For BiSbTe2Se (single layer), the task is to find the biaxial strain in its plane at which the film height equals 7.36 Å to within 0.02 Å. The runs below are PBEsol calculations done in VASP. You may choose only among -3, -1.5, 0, +1.5 and +3 %, since no other settings can be run.

A first calculation at 0 % yields 7.12 Å. The result lies too low. One point alone does not show the trend, so we add a run at -1.5 %, which yields 7.23 Å. If we draw a straight line through the last two results, it meets the target at roughly -3.3 %. We use the closest setting, -3 %, and obtain 7.35 Å. Since this is close enough to 7.36 Å, the search is complete.

For reference, the following table collects every run from this section in the order they were made.

```
strain (%)  height (Å)
0                 7.12
-1.5              7.23
-3                7.35
```